We sought the strain along [0001] under uniaxial stress at which the mean nearest-neighbour distance of HfWN2 (P-6m2) reaches 2.2356 Å, within 0.0007 Å, using CHGNet 0.3.0 calculations in the chgnet package. Calculations are available only at -1.2, 0, +1.2 and +2.4 %.

The first run, at 0 %, gave 2.2294 Å. So far the result is too low. It is known that stretching a crystal usually moves its atoms apart. The search therefore moves to +2.4 %. There the value is 2.2384 Å. A straight line through the last two runs reaches the target at about +1.7 %. The nearest available setting is +1.2 %, which gave 2.2354 Å. This lies within the tolerance of the target value. No further runs are needed.

The table below lists all runs described above in the order in which they were performed.

| strain (%) | mean nearest-neighbour distance (Å) |
|---|---|
| 0 | 2.2294 |
| 2.4 | 2.2384 |
| 1.2 | 2.2354 |